We search for the biaxial strain in the (0001) plane at which the strain normal to the plane of GaBS2 (P-6m2) reaches −0.52 % within 0.09 %, computing each run with LDA in GPAW. The setup permits runs at -2.4, -1.2, +1.2 and +2.4 %. No intermediate or further settings enter the calculation.

Starting at +2.4 %, we find −0.92 %. So far the value is too low. We know that a crystal that is stretched in a plane usually gets thinner across it. The next run therefore uses −1.2 % and returns 0.43 %.

From a linear estimate through the last two points, the target lies at about +1.3 %. At the nearest setting, +1.2 %, we find −0.46 %. That meets the tolerance, so no further run is needed.